For 12 crystals with the Heusler structure, the task is to find one whose Fermi velocity equals 7.492 ×10⁵ m/s within 0.300 ×10⁵ m/s, by calculating the Fermi velocity of single candidates in Quantum ESPRESSO 7.5 with AM05. All structures were relaxed beforehand with PBEsol, and these geometries were kept for the present calculations. The mean atomic mass is known for all candidates, as shown in the table.

| candidate | mean atomic mass (u) |
|---|---|
| ZrGaCo2 | 69.70 |
| CrGaCo2 | 59.90 |
| BeCo2Si | 38.74 |
| NiCu2Sn | 76.12 |
| CrCo2Si | 49.49 |
| VCo2Si | 49.22 |
| MnGaCo2 | 60.63 |
| Fe2RuPb | 104.99 |
| Cu2AgSn | 88.42 |
| GaFeCo2 | 60.86 |
| GaFe2Ru | 70.62 |
| Cu2PdSn | 88.06 |

Earlier results for crystals with the Heusler structure show that those with a higher mean atomic mass mostly have a higher Fermi velocity. This is used to guide the choice of candidates.

A first calculation for VCo2Si gave a Fermi velocity of 1.881 ×10⁵ m/s. Being below the target, the result points to a higher mean atomic mass. For NiCu2Sn (mean atomic mass 76.12 u), the calculation gave 7.528 ×10⁵ m/s. This crystal reproduces 7.492 ×10⁵ m/s within the tolerance and is therefore the one that was looked for.